# Finding the biaxial strain in the (001) plane that gives Si3Sn (Fmm2) a chosen Poisson's ratio

The task is to find the biaxial strain in the (001) plane at which the Poisson's ratio of Si3Sn (Fmm2) reaches 0.291, within 0.001. Calculations with PBEsol in Quantum ESPRESSO answer it. The search is limited to -0.5, 0, +0.5 and +1 %. Runs cannot be made at any other setting.

The opening run uses 0 %. It yields 0.287. That is too low. The direction is not yet known. A second run goes at +0.5 %. It gives 0.283. The last two runs define a straight line. It meets the target near −0.50 %. The run is made at −0.5 %, the nearest setting, and gives 0.291. That is close enough to 0.291. No further runs are needed.

The table lists all runs described above. They appear in the order they were made.

| strain (%) | Poisson's ratio |
|---|---|
| 0 | 0.287 |
| 0.5 | 0.283 |
| −0.5 | 0.291 |